Calculations with LDA, run in VASP, can tell us at which strain along [001] under uniaxial stress the volume per atom of WMo3N4 (Imm2) comes to 9.648 Å³, within a tolerance of 0.009 Å³. The calculations can only be carried out at a fixed set of settings, namely -3.6, -2.4, -1.2 and 0 %.

Starting at 0 %, the calculation returns 9.836 Å³. It is known that stretching a crystal usually gives it more volume. Because the result obtained so far is too high, the next run uses −2.4 %, and it yields 9.712 Å³. A straight line through the last two runs reaches the target at about −3.6 %. The nearest available setting is −3.6 %, which gives 9.651 Å³. This is close enough to the target of 9.648 Å³, so the search stops after three runs.